Finding the biaxial strain in the (100) plane that gives V2H (C222) the wanted Fermi velocity

For V2H (C222), I look for the biaxial strain in the (100) plane that brings the Fermi velocity to 3.457 ×10⁵ m/s, with a tolerance of 0.004 ×10⁵ m/s. Each run is an r2SCAN calculation in VASP. For this question, I am limited to -2.4, -1.6, -0.8 and 0 %.

I start with a run at 0 % and obtain 3.515 ×10⁵ m/s. At the extreme setting I started from, the result was too high. With just one direction left open, -0.8 % is next, and it gives 3.486 ×10⁵ m/s. If I draw a straight line through the last two results, it meets the target near -1.60 %. I run the closest available setting, -1.6 %, and obtain 3.458 ×10⁵ m/s. That meets the tolerance, and the search is complete.